Finding the right biaxial strain in the (010) plane for a chosen minimum direct gap in Bi3SbTe4Se2 (Pm)

Calculations with HSE06+D3, run in VASP, are used here to find the biaxial strain in the (010) plane that brings the minimum direct gap of Bi3SbTe4Se2 (Pm) to 0.60 eV within 0.02 eV. The calculations can only be run at a fixed set of settings: -2, -1, 0, +1 and +2 %.

The first run, at 0 %, gives 0.57 eV. Too low, then. To learn which way the value moves, a second calculation at +2 % follows, and it yields 0.71 eV.

The runs at 0 % and +2 % enclose the target, so the search moves to +1 %, between them, where the value is 0.65 eV. The search ends without a match. The settings 0 % and +1 % are neighbours, and the target of 0.60 eV lies between their results, yet neither comes within the tolerance. The closer of the two is 0 %, with 0.57 eV, and a straight line between the two results reaches the target at about +0.4 %.